Choosing the biaxial strain in the (0001) plane for a target mean nearest-neighbour distance in Al3Ga2InN6 (P3m1)

For Al3Ga2InN6 (P3m1), we search for the biaxial strain in the (0001) plane that gives a mean nearest-neighbour distance of 1.930 Å, with a tolerance of 0.001 Å. The calculations use SevenNet-0 in SevenNet 0.13.0. Calculations are limited to this set: -2.25, -1.5, -0.75 and 0 %.

Starting at 0 %, we obtain 1.938 Å. We know that stretching a crystal usually moves its atoms apart. With the current value too high, that points towards -1.5 %, and the run there gives 1.930 Å. The result lies within the tolerance, which completes the search.